Adjusting the biaxial strain in the (001) plane to obtain a target density for Si9Ge5 (C2)

To locate the biaxial strain in the (001) plane giving a density of 3.53 g/cm³ (within 0.01 g/cm³) for Si9Ge5 (C2), a series of Tersoff calculations was run in LAMMPS. The grid of settings comprised -0.8, 0, +0.8 and +1.6 % only.

At +0.8 %, the initial calculation yielded 3.46 g/cm³. Because stretching a crystal usually lowers its density, and the result up to that point was too low, 0 % was chosen next. It gave 3.49 g/cm³. The straight line through the previous two runs crossed the target at about -1.07 %. At -0.8 %, the setting nearest to this, the value was 3.53 g/cm³. With this result inside the tolerance, the search ended.